At which biaxial strain in the (010) plane does the volume per atom of Cs2PdI2F4 (C2/m) reach 30.295 Å³, within 0.100 Å³? We answer this with calculations using PBE in SIESTA 5.4.2. Runs can be done at -1.2, 0, +1.2 and +2.4 %, and at no other setting.

Run 1 is at -1.2 % and gives 29.670 Å³. The next run uses 0 % and gives 30.279 Å³. This choice follows from two facts: the value so far is too low, and stretching a crystal usually gives it more volume. No further runs are needed, because this value is within the tolerance. In total, the search took two runs.